To determine which of 11 crystals that contain potassium has a band gap of 0.929 eV (tolerance 0.100 eV), successive LDA calculations were performed in FLEUR MaX-R8.1, one candidate at a time. The geometries were taken from earlier relaxations performed with PBEsol. The following table gives the known mean atomic mass of each candidate.

```
candidate,structure,mean atomic mass (u)
K2AlF5,P4/mmm,25
KNbS2,P6_3/mmc,49
KMgH3,cubic perovskite,13
KTaO3,cubic perovskite,54
K4AgAuAs2,C2/m,76
KHgF3,cubic perovskite,59
KZnF3,cubic perovskite,32
CsK3H4,Pm-3m,32
KNbS3,Amm2,46
KLiTe,P4/nmm,58
KAg3,Cu3Au type,91
```

In previous work on crystals that contain potassium, crystals with a higher mean atomic mass were found for the most part to have a smaller band gap. This observation informed the order in which candidates were examined.

We began with K2AlF5, for which the band gap was calculated to be 6.343 eV. The result lies above the target. The next candidate, K4AgAuAs2, has a higher mean atomic mass (76 u) and gave 0.977 eV. As the value lies within the tolerance, this is the crystal sought, found after two runs.